The band gap of GaCuSe2 (I-42d) is calculated at several values of biaxial strain in the (001) plane with r2SCAN in GPAW 26.7.0, until it reaches 0.511 eV to within 0.008 eV. Runs can be carried out at -1.2, 0, +1.2 and +2.4 %, and nowhere in between.

The search begins at 0 %, which gives 0.565 eV.
This is too high, and a single run does not show which way to move, so a second run is made at −1.2 %. It gives 0.624 eV.
On a linear estimate from the two latest runs, the target lies near +1.1 %. The nearest setting is +1.2 %, giving 0.511 eV.
This lies within the tolerance, so the search ends here.